Identification of a crystal with a given minimum direct gap among crystals that contain calcium

This section searches 13 crystals that contain calcium for a minimum direct gap of 7.818 eV within 0.100 eV, calculating one candidate at a time with PBEsol in VASP. From earlier calculations, the formation energy of the candidates is as follows.

| candidate | structure | formation energy (eV/atom) |
|---|---|---|
| Ca2HfSnO6 | P4/mmm | −2.78 |
| CaMg2Bi2 | P-3m1 | −0.57 |
| Ca2Mg4Bi3As | P3m1 | −0.64 |
| CaZrS3 | Pnma | −1.80 |
| CaHfTiSnO6 | F-43m | −2.85 |
| BaCaAsI | Pmm2 | −1.17 |
| SrCaZrSnO6 | F-43m | −2.80 |
| Ca2AlBiO6 | Fm-3m | −2.26 |
| CaLiAlF6 | P312 | −3.61 |
| CaTiO2F2 | R3m | −3.32 |
| SrCa2Se3 | P-3m1 | −2.04 |
| CaVAsO6 | Cm | −2.20 |
| CaZrSeO2 | P4/mmm | −2.55 |

For crystals that contain calcium, previous calculations indicate that the minimum direct gap is mostly smaller where the formation energy is higher. The candidates are selected on this basis.

For SrCaZrSnO6, the first candidate, the calculation gives 3.885 eV.

Since the value is too low, the search moves to a lower formation energy and takes CaLiAlF6 (−3.61 eV/atom), which yields 7.883 eV.

The crystal sought has thereby been found, after two runs in total.